Sought here is the biaxial strain in the (0001) plane that gives InCuO2 (R-3m) a strain normal to the plane of 0.595 % within 0.100 %. The values come from PET-OMat-S+D3(BJ) in UPET 0.3.1. Sampling is restricted to -2, -1, +1 and +2 %, with nothing in between.

A first calculation at -2 % returns 1.323 %. So far the result is too high. Because a crystal that is stretched in a plane usually gets thinner across it, the search turns to +1 %. The run there gives -0.620 %. By a linear estimate, the target lies at about -0.9 %. Running at the nearest setting, -1 %, yields 0.637 %. The target of 0.595 % is met within the tolerance, and the search is complete after three runs.